**Search among crystals of space group R-3m that contain sulfur for a given entropy at 298 K**

Which of 9 crystals of space group R-3m that contain sulfur has an entropy at 298 K of 35.7 J/(K·mol of atoms), within 0.3 J/(K·mol of atoms)? We calculate the entropy at 298 K for one candidate at a time with PBEsol in VASP 6.6.1.

Earlier calculations provide the volume per atom for all candidates, as listed here.

| candidate | volume per atom (Å³) |
|---|---|
| NaBiS2 | 23.44 |
| CsYS2 | 27.99 |
| RbLuS2 | 25.32 |
| KYS2 | 25.05 |
| NaTiS2 | 17.48 |
| NaYS2 | 22.06 |
| RbYS2 | 26.42 |
| KLaS2 | 28.18 |
| LiYS2 | 19.60 |

The search relies on a rule for crystals of space group R-3m that contain sulfur. From earlier results, those with a larger volume per atom mostly show a higher entropy at 298 K. The search begins with NaTiS2, which gives 28.0 J/(K·mol of atoms). Below the target, so we move to a larger volume per atom. RbLuS2 has 25.32 Å³ and gives 35.8 J/(K·mol of atoms). This is the crystal the search looked for.